For Nb3Te4 (P6_3/m), the surface energy depends on the thickness of a film with (0001) faces. Runs with PET-OMAD-S in UPET find the thickness of a film with (0001) faces that gives 0.84 J/m², within 0.01 J/m². Calculations can be done at 3.6, 5.5, 7.3 and 9.1 Å and at no other setting.

Start at 3.6 Å. The run gives 0.63 J/m².

The first run used a setting at one end of the range. Its value was too low. Only settings on one side remain. The next run uses 5.5 Å. It gives 0.84 J/m².

This is within the tolerance. The search ends.